Goal: a net spin moment per atom of 0.979 μB for MnNiTe2 (P-3m1), within 0.007 μB, by tuning the thickness of a film with (10-10) faces. Calculations: PBEsol in SIESTA. I can only run the calculations at 3.5, 6.9, 10.4 and 13.9 Å.

The first run, at 6.9 Å, gives 0.869 μB. Too low. With a single point I cannot tell the direction, so I tried 10.4 Å as well and got 0.844 μB. Wrong direction. Next is 3.5 Å, on the other side, which gives 0.977 μB. Close enough to 0.979 μB. Search done.